Finding the strain along [001] under uniaxial stress at which Si3N4 (I-43d) reaches a target uniaxial stress

Target: a uniaxial stress of 3.76 GPa (tolerance 0.70 GPa) for Si3N4 (I-43d), to be reached by adjusting the strain along [001] under uniaxial stress. Method PBE, code VASP. The choice of setting is restricted to -3, -1.5, +1.5 and +3 %.

The first run, at -1.5 %, gives -3.60 GPa.

Value too low. The correction follows from the fact that more stretching needs more tensile stress, so +1.5 % is run next and gives 3.63 GPa.

This is within the tolerance, and the search ends after two runs.